Target maximum zone-centre vibration frequency for CdTe (zinc blende) and the share of Te replaced by Se that yields it

Target: a maximum zone-centre vibration frequency of 147.84 cm⁻¹ for CdTe (zinc blende), within 2.00 cm⁻¹. The share of Te replaced by Se is varied. Runs use PBEsol in VASP 6.6.1. Runs are available only at 0, 25, 50, 75 and 100 %.

First run: 100 %, giving 183.50 cm⁻¹. First run: extreme setting, value too high. Remaining settings lie on one side. Run at 75 % gives 177.39 cm⁻¹. Still short of the target, in the right direction. The next run is at 50 %, giving 173.33 cm⁻¹. The last step went the right way, but not far enough. The next run is at 25 %, further on. It gives 165.87 cm⁻¹. The value moved the right way, not far enough. Going on to 0 % gives 147.50 cm⁻¹. That is close enough to 147.84 cm⁻¹. Search done after five runs.

Runs, in the order made:

```
share replaced (%)  max. vibration at Γ (cm⁻¹)
100                                     183.50
75                                      177.39
50                                      173.33
25                                      165.87
0                                       147.50
```